Among 12 crystals that contain selenium, the aim is to find one with a mean nearest-neighbour distance of 2.579 Å, within 0.020 Å, by calculating the mean nearest-neighbour distance with PET-OMat-S+D3(BJ) in UPET for one candidate after another. Listed below is the mean atomic mass of every candidate, which is known in advance.

```
candidate     structure  mean atomic mass (u)
Ga6Se5S              Cm                 70.44
Mn3HgSeS3            Pm                 67.57
Sb3AsTe3Se3          Cm                105.99
Mg3HgSeS3          P3m1                 56.08
ZrSeS              C2/m                 67.42
TaCu3Te2Se2        Cmm2                 98.09
GaIn5Te3Se3          Cm                105.29
W5Se4S6              Cm                 95.16
H4SeC7             Pbca                 13.92
ZrHf3Se4S4         P3m1                 89.23
Bi2Sb2Te5Se        P2/m                137.85
Bi4AsTeSe3Br         Cm                135.53
```

Since earlier results for crystals that contain selenium show a higher mean atomic mass mostly going with a larger mean nearest-neighbour distance, the candidates are chosen accordingly.

1. Calculated first, Bi4AsTeSe3Br gives 2.874 Å.
2. With the result above the target, Sb3AsTe3Se3 is chosen for its lower mean atomic mass of 105.99 u. It gives 2.698 Å.
3. On a straight line through the two latest results, the target lies near a mean atomic mass of 86.02 u. Among the remaining candidates, ZrHf3Se4S4 (89.23 u) is closest and yields 2.583 Å.

The crystal thus meets the target within the tolerance, and the search ended.